Screening of crystals of space group I-4 for a target band gap

Among 10 crystals of space group I-4, a crystal with a band gap of 1.2 eV within 0.2 eV is sought. The band gap is calculated for one candidate at a time, with SCAN in VASP. The calculations were performed on structures relaxed in advance with r2SCAN.

For every candidate, the mean atomic mass is available in advance, as listed here.

| candidate | mean atomic mass (u) |
|---|---|
| Sc2AlGaN4 | 30.3 |
| MgCdSn2P4 | 62.3 |
| BaCaW2O8 | 56.1 |
| AlGaAg2Se4 | 78.5 |
| ZnHg4Te4Se | 145.7 |
| ScHf2TaO8 | 59.2 |
| SiSnPb2Sb4 | 131.0 |
| YHf2TaO8 | 62.9 |
| LaHf2TaO8 | 67.1 |
| Hg2GeSnAs4 | 111.5 |

For crystals of space group I-4, earlier results indicate that the band gap is mostly smaller where the mean atomic mass is higher. Candidates are chosen accordingly. A value of 4.3 eV is calculated for the first candidate, YHf2TaO8. A higher mean atomic mass is sought because the last value is too high. The candidate Hg2GeSnAs4 (111.5 u) is taken and gives 0.0 eV. As the last value lies below the target, AlGaAg2Se4, with a lower mean atomic mass of 78.5 u, follows. It yields 1.2 eV. The target of 1.2 eV is met, so this is the crystal that was looked for.